At what biaxial strain in the (001) plane does the Fermi velocity of AlNiCu2 (P2/m) reach 5.39 ×10⁵ m/s, to within 0.01 ×10⁵ m/s? We answer this with calculations using PBE in CP2K. The settings at which a run can be made are -1, -0.5, 0, +0.5 and +1 %, and none besides.

A first calculation at +1 % yields 5.23 ×10⁵ m/s. With the first run made at a limit of the range and its value too low, settings on only one side are left for consideration. 0 % is selected next. The result is 5.34 ×10⁵ m/s.

The straight line through the last pair of points crosses the target at about −0.45 %, so the next run is at −0.5 %, the nearest setting. It yields 5.39 ×10⁵ m/s. The value is now close enough to 5.39 ×10⁵ m/s, and no further runs are needed.